### Finding the thickness of a film with (11-20) faces that gives ZnCdTe2 (P3m1) its target ionisation energy

At which thickness of a film with (11-20) faces does the ionisation energy of ZnCdTe2 (P3m1) hit 5.505 eV, within 0.010 eV? We find out by running PBE calculations in the unnamed plane-wave code. For this study, runs are limited to 4.5, 6.8, 9 and 11.3 Å, with nothing in between.

First up is 4.5 Å, giving 5.614 eV.

Too high at the very first setting, which was already at the edge of the range. So the search can only continue on one side, and 6.8 Å is the next stop. It returns 5.500 eV.

That result is within the tolerance, which wraps up the search after two runs.